# The biaxial strain in the (001) plane at which La2YAl3O9 (Cmmm) reaches a target band gap

Which biaxial strain in the (001) plane gives La2YAl3O9 (Cmmm) a band gap of 3.315 eV, within 0.020 eV? We address this with optB88-vdW calculations in SIESTA. Structural relaxation preceded these calculations and used PBEsol. Calculations are available only at 0, +0.8, +1.6 and +2.4 %.

Our first run uses +0.8 % and returns 3.168 eV.

This is below the target. We probe a second setting, +1.6 %, to find the trend. The result is 3.029 eV.

A linear estimate places the target near −0.05 %. The closest available setting is 0 %. The run gives 3.314 eV.

This agrees with the target within the tolerance, and the search ends.